**Which biaxial strain in the (001) plane gives TiAl (P4/mmm) the right density**

We want to find the biaxial strain in the (001) plane at which TiAl (P4/mmm) has a density of 3.808 g/cm³, give or take 0.008 g/cm³. To get there, we run r2SCAN in the unnamed plane-wave code. The runs are limited to -1.5, 0, +1.5 and +3 %, with nothing in between.

Starting at 0 %, we get 3.870 g/cm³. So far the result is too high. The physics helps here: stretching a crystal usually lowers its density. Following that, we pick +3 %, which comes out at 3.768 g/cm³. If you draw a straight line through the last two points, it reaches the target near +1.8 %. So we go to +1.5 %, the closest available, and get 3.811 g/cm³. This is close enough to 3.808 g/cm³, within the tolerance, so the search is done after three runs.

Here are all the runs from above, in the order we did them.

```
strain (%)  density (g/cm³)
0                     3.870
3                     3.768
1.5                   3.811
```